# Matching a chosen minimum direct gap among crystals that contain silver: a worked exercise

We are given 16 crystals that contain silver. We look for one whose minimum direct gap equals 0.614 eV to within 0.100 eV. Each candidate is calculated separately with HSE06 in VASP.

We already know the volume per atom for every candidate from earlier calculations. They are collected in the following table.

<table>
<tr><th>candidate</th><th>volume per atom (Å³)</th></tr>
<tr><td>CuAgHgSiS4 (I-4)</td><td>20.931</td></tr>
<tr><td>Al2AgAsSe2 (I-4m2)</td><td>24.167</td></tr>
<tr><td>CdAg2SiSe2S2 (C2)</td><td>24.066</td></tr>
<tr><td>AlAgS2 (P-4m2)</td><td>21.297</td></tr>
<tr><td>Al2CuAgTe4 (P1)</td><td>29.342</td></tr>
<tr><td>ZnAg2SiTe4 (I-4)</td><td>30.062</td></tr>
<tr><td>AlAgO2 (R-3m)</td><td>11.042</td></tr>
<tr><td>AlAgTe2 (I-42d)</td><td>30.786</td></tr>
<tr><td>AlAgTe2 (P3m1)</td><td>26.864</td></tr>
<tr><td>ScAgO2 (R-3m)</td><td>13.930</td></tr>
<tr><td>CuAgBi2O4 (P-6m2)</td><td>17.835</td></tr>
<tr><td>ScAg2SbS4 (P2/m)</td><td>20.411</td></tr>
<tr><td>AlAgHg2S4 (I-42m)</td><td>23.640</td></tr>
<tr><td>AlCd2AgS4 (I-42m)</td><td>23.412</td></tr>
<tr><td>CdAg2SnTe4 (I-42m)</td><td>34.079</td></tr>
<tr><td>Cs2AgBiBr6 (Fm-3m)</td><td>37.166</td></tr>
</table>

We can use a trend found in earlier results for crystals that contain silver. In these crystals, the minimum direct gap is mostly smaller where the volume per atom is larger. That guides our choice.

A first calculation for ScAgO2 yields a minimum direct gap of 4.187 eV. The last result lies above the target. We pick CdAg2SnTe4, since its volume per atom of 34.079 Å³ is larger. Its result is 0.614 eV. The tolerance is met. We have found the crystal after two runs.